Here's a search through 14 crystals of space group R3m that contain arsenic for a Young's modulus of 74.9 GPa (tolerance 3.0 GPa). Each Young's modulus is a PBEsol calculation in VASP 6.6.1, done one candidate at a time. For each candidate, the mean nearest-neighbour distance is already available from earlier calculations:

| candidate | mean nearest-neighbour distance (Å) |
|---|---|
| Mg2AsI | 2.6092 |
| Al3B2As3P2 | 2.1944 |
| Ga2In2SbAs3 | 2.5348 |
| GaCdAsSe | 2.4958 |
| InBAs2 | 2.2244 |
| Al3BAs4 | 2.3127 |
| AlCdAsSe | 2.4807 |
| GaBAs2 | 2.1742 |
| Al5As3P2 | 2.4081 |
| Al3GaAs3P | 2.4221 |
| AlBBiAs | 2.2494 |
| AlBAs2 | 2.1799 |
| Al4Sb3As | 2.5893 |
| Al3Ga2Sb4As | 2.5954 |

The earlier results for crystals of space group R3m that contain arsenic point to a trend: a larger mean nearest-neighbour distance mostly goes along with a lower Young's modulus. That's what guides the choice here.

Starting with AlBBiAs, the calculated Young's modulus is 114.4 GPa. That's too high, so next is a crystal with a larger mean nearest-neighbour distance: Al3GaAs3P, at 2.4221 Å. It gives 106.1 GPa. Too high. Moving to a larger mean nearest-neighbour distance, the next candidate is Al4Sb3As (2.5893 Å), which gives 77.4 GPa. This crystal fits 74.9 GPa, which means the search is over after three runs.